Which of the crystals that contain lanthanum meets the formation energy requirement

Among 15 crystals that contain lanthanum, the task is to find one with a formation energy of -1.678 eV/atom, within 0.100 eV/atom. The formation energy is calculated with PBE in SIESTA 5.4.2, one candidate at a time. For each candidate, the mean atomic mass is already known and is given in the following table.

```
candidate	structure	mean atomic mass (u)
La2YScO6	P3m1	50.77
LaSc4Al2N7	I4mm	33.62
La2AgAu4Pb	R-3m	172.60
LaTa2AlO8	P2	54.65
KLaCrO4	Cmmm	42.00
LaScPbO4	I4mm	65.01
Ba2LaTaO6	C2/m	69.05
LaSc3Si4Ge4	C222	56.39
La6ZnSnC2	P4/mmm	104.16
La2ZnNiO6	R-3	49.79
La2CoPdSi4	Amm2	69.44
CaLa2SnO6	R-3	53.26
LaMnSbO	P4/nmm	82.90
La2CdPtGe2	P-6m2	121.76
LaY	R3m	113.91
```

Earlier results for crystals that contain lanthanum show that those with a higher mean atomic mass mostly have a higher formation energy. This guides the choice of candidates.

We start with Ba2LaTaO6, which gives -3.216 eV/atom. The result is below the target. We therefore move to a crystal with a higher mean atomic mass, namely LaY (113.91 u), which gives 0.003 eV/atom. From the last two results, a straight line reaches the target at a mean atomic mass of roughly 90.48 u. The remaining candidate closest to this is LaMnSbO, at 82.90 u, and it gives -1.655 eV/atom. With this result, the search for a crystal near -1.678 eV/atom is complete.